The goal is to find the biaxial strain in the (11-20) plane at which the mean nearest-neighbour distance for MgTe (wurtzite) comes to 2.7862 Å, within 0.0020 Å. I ran PET-MAD-S 1.6 calculations in UPET at several settings. For reference, the setup only allows runs at -2, -1, 0, +1 and +2 %.

Starting at +2 %, the result is 2.8125 Å. As the value is too high and stretching a crystal usually moves its atoms apart, the search shifts to +1 %. That run gave 2.8066 Å. A straight line through the last two runs hits the target at about -2.5 %. The nearest setting available is -2 %, which gives 2.7755 Å. Going by a straight line through the previous two points, the target should be near -1.0 %. At -1 %, the nearest setting on offer, the result is 2.7869 Å. Good enough, as it's inside the tolerance, and the search ends there.